Screening films that contain strontium for a target surface energy

Objective: one of 12 films that contain strontium with a surface energy of 1.117 J/m², to within 0.030 J/m². Method: PBEsol in Quantum ESPRESSO, one candidate per run. Previously calculated mean nearest-neighbour distances for all candidates are as follows.

| candidate | crystal structure | film | mean nearest-neighbour distance (Å) |
|---|---|---|---|
| Sr3As4(010) | Fdd2 | 8.9 Å | 2.7530 |
| CsSrCl3(110) | Cmcm | 4.1 Å | 2.8640 |
| SrB6(110) | Pm-3m | 8.8 Å | 1.8665 |
| SrCuSb(11-20) | P6_3/mmc | 8.9 Å | 2.7269 |
| SrRuO3(100) | Pnma | 8.2 Å | 2.0274 |
| SrZrO3(001) | Pnma | 5.8 Å | 2.0790 |
| SrAuSi3(100) | I4mm | 8.8 Å | 2.5914 |
| Sr2AlPd2(100) | Fdd2 | 10.2 Å | 2.7138 |
| Sr2CuO3(010) | Immm | 5.9 Å | 2.0982 |
| Sr2Si(010) | Pnma | 5.1 Å | 3.0333 |
| SrCa3O4(010) | C2/m | 3.4 Å | 2.1556 |
| SrFeCuO3(010) | Amm2 | 5.9 Å | 1.9484 |

Earlier results for films that contain strontium show that a larger mean nearest-neighbour distance mostly accompanies a lower surface energy. This trend guides the choice of candidates.

The first candidate, SrCuSb(11-20), gives a surface energy of 0.874 J/m². The value falls short of the target. SrAuSi3(100), whose mean nearest-neighbour distance is smaller at 2.5914 Å, is calculated next. It gives 0.850 J/m². The result for SrAuSi3(100) moved away from the target, contrary to the rule of thumb, indicating that mean nearest-neighbour distance is not the only factor. As the value is too low, I went on to Sr2CuO3(010), whose mean nearest-neighbour distance of 2.0982 Å is smaller. The calculation gives 1.164 J/m². The last two points, taken as linear, give a mean nearest-neighbour distance of about 2.1720 Å for the target. The nearest remaining candidate, SrCa3O4(010) with 2.1556 Å, gives 1.127 J/m². With this result, the crystal matching the target of 1.117 J/m² is found.